Question: which of the 8 crystals that contain silicon reaches an elastic constant C33 of 114.56 GPa, within 10.00 GPa? It is answered by calculating one candidate at a time with PBE+D3(BJ) in CP2K 2026.2. The mean nearest-neighbour distance of each candidate is known from earlier calculations:

```
candidate,mean nearest-neighbour distance (Å)
ZnSiN2 (P3m1),1.78
Ba3Si (P6_3/mcm),3.22
BaAlSi (P-6m2),2.83
Ba3Si2 (P4_32_12),3.00
SiGe9 (I-4m2),2.46
CaIn2Si2 (P4mm),2.78
BaSi2 (P6/mmm),2.72
ZnSiN2 (R3m),1.78
```

Earlier results for crystals that contain silicon show that those with a larger mean nearest-neighbour distance mostly have a lower elastic constant C33. This guides the choice of the next candidate.

Candidate one, ZnSiN2 (R3m), has an elastic constant C33 of 364.75 GPa. To bring the value down, BaSi2 is taken next, since its mean nearest-neighbour distance is larger (2.72 Å). The result is 100.68 GPa. Since the value is too low, the search moves to a smaller mean nearest-neighbour distance. The choice is SiGe9 (2.46 Å), which gives 111.69 GPa. This is the crystal that was looked for, so the search ends here.